# Determination of the biaxial strain in the (110) plane required for a target maximum atomic spin moment in MnAlCo2 (Heusler)

The aim was to identify the biaxial strain in the (110) plane at which MnAlCo2 (Heusler) has a maximum atomic spin moment of 2.750 μB, within 0.004 μB. To this end, r2SCAN calculations were carried out with GPAW 26.7.0. The crystal structures had been relaxed beforehand with PBEsol. The available settings are restricted to -1.6, -0.8, 0, +0.8 and +1.6 %.

The first calculation, performed at -1.6 %, yielded 2.730 μB. The first run was performed at an end of the range of settings and fell short of the target. The remaining candidates therefore lay on one side only, and the calculation was repeated with 0 %, giving 2.772 μB. A linear estimate from the previous two runs suggests -0.84 %. Accordingly, -0.8 % was chosen as the nearest available setting, yielding 2.751 μB. At -0.8 %, the value of 2.751 μB agrees with the target of 2.750 μB, so no further runs were needed beyond these three runs.

The table below gives all of the preceding runs, arranged in the order of their execution.

```
strain (%)  max. spin moment of an atom (μB)
-1.6                                   2.730
0                                      2.772
-0.8                                   2.751
```